We determine, through calculations with PBEsol in VASP, the biaxial strain in the (001) plane at which the mean nearest-neighbour distance of MnWMoB2 (Cmmm) equals 2.103 Å within 0.001 Å. Only the settings -2.25, -1.5, -0.75 and 0 % were available for the calculations, and any answer must be drawn from them.

The search opens with a run at −1.5 %, which gives 2.111 Å.

The value so far was too high. Because stretching a crystal usually moves its atoms apart, the next run used −2.25 %, which gave 2.103 Å. With 2.103 Å at −2.25 %, the target of 2.103 Å is met, and the search ends after two runs.